### Searching crystals that contain rhodium for a wanted maximum zone-centre phonon frequency without LO shift

The goal is to find, among 15 crystals that contain rhodium, one with a maximum zone-centre phonon frequency without LO shift of 731.58 cm⁻¹ to within 20.00 cm⁻¹. We compute the maximum zone-centre phonon frequency without LO shift candidate by candidate, using PET-OMAD-S in UPET 0.3.1. Earlier calculations have the mean nearest-neighbour distance for all the candidates, listed below.

| candidate | structure | mean nearest-neighbour distance (Å) |
|---|---|---|
| Al2RhIr | P4/mmm | 2.581 |
| KRh2P2 | I4/mmm | 2.529 |
| LiIn2Rh | Heusler | 2.782 |
| ScRh3B | Pm-3m | 2.202 |
| HfRh3 | Cu3Au type | 2.751 |
| TaNbRh6 | P4/mmm | 2.716 |
| Zr2AlRh4As | R-3m | 2.630 |
| TiRh3 | Cu3Au type | 2.685 |
| NbRhPb | half-Heusler | 2.690 |
| AlRh | CsCl type | 2.572 |
| YRh3C | Pm-3m | 2.230 |
| RhO2 | rutile | 1.940 |
| RhSe2 | rutile | 2.433 |
| RhS2 | rutile | 2.303 |
| Al2PtRh | P4/mmm | 2.604 |

Earlier results for crystals that contain rhodium show that those with a larger mean nearest-neighbour distance mostly have a lower maximum zone-centre phonon frequency without LO shift, so we use that to choose. Starting with NbRhPb, we get a maximum zone-centre phonon frequency without LO shift of 202.92 cm⁻¹. This undershoots. The search turns to RhO2, whose mean nearest-neighbour distance is smaller at 1.940 Å. The result is 729.85 cm⁻¹. So this is the crystal we were looking for.